The electron affinity across films with (11-20) faces and the search for a target value

We have 11 films with (11-20) faces. We want one with an electron affinity of 3.9 eV, give or take 0.1 eV. Each candidate is calculated in turn with PBEsol in GPAW 26.7.0.

The band gap of every candidate is known from earlier calculations. Here they are.

```
candidate        crystal structure    film  band gap (eV)
NaNbO3(11-20)                  R3c   5.5 Å          3.322
Al2GaSb3(11-20)               P3m1   8.7 Å          0.628
AlInO3(11-20)                  R3c   7.7 Å          1.791
SnPbSeS(11-20)                 R3m  12.6 Å          1.133
Al2SbAs(11-20)                P3m1   8.4 Å          1.283
TiSiC2(11-20)               P6_3mc   8.1 Å          0.616
VInC2(11-20)                   R3m  10.2 Å          0.312
InBAs2(11-20)                 P3m1   3.8 Å          0.865
Li2BrCl(11-20)                P3m1  16.0 Å          5.125
ZnGeN2(11-20)                  R3m   9.6 Å          0.290
Li2HCl(11-20)                 R-3m   8.3 Å          3.427
```

Earlier results for films with (11-20) faces show a trend. Those with a larger band gap mostly have a smaller electron affinity. We use this to guide the choice. First candidate: NaNbO3(11-20), with an electron affinity of 2.5 eV. Too low. The next choice is Al2SbAs(11-20), whose band gap is smaller, at 1.283 eV. Its result is 3.9 eV. This crystal is the one sought. The search took two runs.